Among 11 crystals of two elements, I want one whose maximum zone-centre phonon frequency without LO shift is 1121.23 cm⁻¹, within 30.00 cm⁻¹. I run PBE+D3(BJ)-ATM in the unnamed plane-wave code, one candidate after another. From previous calculations, the candidates have the following volumes per atom:

| candidate | structure | volume per atom (Å³) |
|---|---|---|
| AlAu2 | I4/mmm | 16.33 |
| GaN | wurtzite | 11.55 |
| La2O3 | P-3m1 | 16.30 |
| GeO2 | rutile | 9.60 |
| BN | wurtzite | 5.89 |
| TiO2 | P4_2/mnm | 10.48 |
| TiN | rock salt | 9.36 |
| SiO2 | P3_121 | 12.67 |
| As2O3 | P-3m1 | 11.68 |
| Sb2O3 | P-3m1 | 14.21 |
| AlN | P6_3/mmc | 9.76 |

For crystals of two elements, I know from earlier results that the maximum zone-centre phonon frequency without LO shift is mostly lower when the volume per atom is larger. I pick candidates accordingly. I start with AlAu2. Its maximum zone-centre phonon frequency without LO shift comes out at 199.84 cm⁻¹. That is below the target. Next is BN, with a smaller volume per atom of 5.89 Å³. Result: 1118.97 cm⁻¹. That matches 1121.23 cm⁻¹, so the search ends here.